Here we're looking for the pressure that gives MgGeAs2 (I-42d) a mean nearest-neighbour distance of 2.46 Å, within 0.01 Å. The calculations are done with PBEsol in the unnamed plane-wave code. The runs are limited to 0, 1.5, 3 and 4.5 GPa, with nothing in between.

At 4.5 GPa, the result is 2.43 Å. We know that pressure usually brings the atoms closer together. With the current value too low, the sensible next step is 1.5 GPa, and that gives 2.46 Å. This result meets the target within the tolerance, and with two runs made, we're finished.